The question is which of 12 crystals that contain tellurium has a band gap of 0.478 eV, within 0.040 eV. The band gap is calculated for one candidate at a time with r2SCAN+D4 in VASP 6.6.1. From earlier calculations, the following values of mean nearest-neighbour distance are available for the candidates:

```
candidate      structure  mean nearest-neighbour distance (Å)
TeBr2             rutile                                2.781
Sb2Te2Se             R3m                                2.952
GaInAg2Te4          Fmm2                                2.696
AlGaIn2Te2Se2         Pm                                2.573
BiTe               P-3m1                                3.099
Cd2TeSe              R3m                                2.696
Sb2TeSe2             R3m                                2.904
Cd6TeSe3S2          P3m1                                2.610
Bi2Te              P-3m1                                3.102
MgHg3Te4           P-43m                                2.805
Si2Te3S               Cm                                2.335
BiSbTe3             R-3m                                3.063
```

Among crystals that contain tellurium, a larger mean nearest-neighbour distance has mostly been found together with a smaller band gap in earlier results. The choice of the next candidate was guided by this.

TeBr2 is calculated first, and its band gap comes out as 1.004 eV. The value lies above the target, and a candidate with a larger mean nearest-neighbour distance is taken: Bi2Te (3.102 Å), which gives 0.000 eV. Following a straight line through the last two results, a mean nearest-neighbour distance of about 2.949 Å should fit. Sb2Te2Se, with 2.952 Å, is the nearest remaining and gives 0.477 eV. With 0.477 eV, Sb2Te2Se lies within the tolerance, and the search ends after three runs.